In this exercise, the pressure is varied until the lattice parameter b of Sc2Al3B3N8 (Pm) equals 2.9878 Å within 0.0030 Å. The values are calculated with MACE-MPA-0 using MACE. The admissible settings for a run are 0, 2, 4 and 8 GPa. No other values can be treated.

Starting at 0 GPa, we obtain 3.0179 Å.

We know from physics that pressure usually shortens the lattice parameters. With the present value too high, the appropriate next setting is 4 GPa, and the calculation there gives 2.9878 Å. This agrees with the target within the tolerance, and the search concludes.